We look among 12 crystals that contain lanthanum for one with a formation energy of -3.06 eV/atom, within 0.10 eV/atom. The candidates are calculated one after the other with PBEsol, using VASP. For each candidate we already know the mean atomic mass, as listed below.

| candidate | structure | mean atomic mass (u) |
|---|---|---|
| LaPd2Pt3 | Cmmm | 156.16 |
| LaSO | Cmce | 62.32 |
| LaPO4 | I4_1/amd | 38.98 |
| LaAlO3 | R3 | 42.78 |
| Rb3La2P3 | R-3m | 78.39 |
| LaZnSi | P6_3/mmc | 77.46 |
| La6AlSb | P4/mmm | 122.78 |
| LaZn | CsCl type | 102.14 |
| LaYTi2O6 | I-42m | 41.95 |
| La2AlAs3 | P-6m2 | 88.26 |
| La3Zr3In2C2 | P-4m2 | 94.41 |
| La2Sc2SiSn | I4mm | 85.75 |

Earlier results for crystals that contain lanthanum show that those with a higher mean atomic mass mostly have a higher formation energy. This guides the choice of the next candidate.

The first candidate is LaYTi2O6, whose formation energy comes out as -3.30 eV/atom. Since the value falls short of the target, the next candidate should have a higher mean atomic mass. This is LaAlO3, at 42.78 u, which yields -3.09 eV/atom. Since this agrees with -3.06 eV/atom, the crystal sought has been found, after two runs.